Calculations with LDA in SIESTA, made for one candidate at a time, are used to identify which of 14 crystals that contain gallium has a volume per atom of 33.1 Å³, within 0.7 Å³.

The table below gives the mean atomic mass of each candidate, which is available in advance.

\begin{tabular}{lrr}
\hline
candidate & structure & mean atomic mass (u) \\
\hline
GaAgSeS & Amm2 & 72 \\
GaInTeSe & P-6m2 & 98 \\
GaCuI4 & C2/m & 107 \\
AlGa6InAs8 & Pm & 72 \\
AlGa2As3 & P3m1 & 65 \\
Sc3GaN4 & P4/mmm & 33 \\
Ga4Sb3P & P-43m & 84 \\
Ga2In8As8PN & C2 & 85 \\
GaSbTeSe2 & Cm & 95 \\
Al2Ga2InAs5 & Cm & 68 \\
Ga2In2AsN3 & Pmm2 & 61 \\
ScGa3N4 & P-6m2 & 39 \\
Ga2Ge3Te6 & R3m & 102 \\
GaIn2BiSb2 & Imm2 & 125 \\
\hline
\end{tabular}

Guided by earlier results for crystals that contain gallium, in which a higher mean atomic mass mostly came with a larger volume per atom, the search picks its candidates accordingly.

The search starts with GaAgSeS, whose volume per atom is found to be 19.7 Å³.

Because the last result is too low, GaIn2BiSb2 is chosen next for its higher mean atomic mass, 125 u. It yields 33.1 Å³.

In total two runs were needed to find the crystal that was looked for.